At which share of P replaced by Ge does the lattice parameter a of RuP2 (Pnnm) come to 5.1571 Å, within 0.0060 Å? This is determined here by calculations with PET-MAD-S 1.6, carried out in UPET. Runs can be performed at 0, 6.25, 12.5 and 25 %, and at no settings in between.

The search begins at 0 %, with a result of 5.1239 Å.

The opening run sat at one end of the available settings, and the value it produced was too low. The remaining candidates all lie on one side, so 6.25 % comes next. Its result is 5.1541 Å.

At 6.25 %, the calculation gives 5.1541 Å, which meets the target of 5.1571 Å. In total, two runs were needed.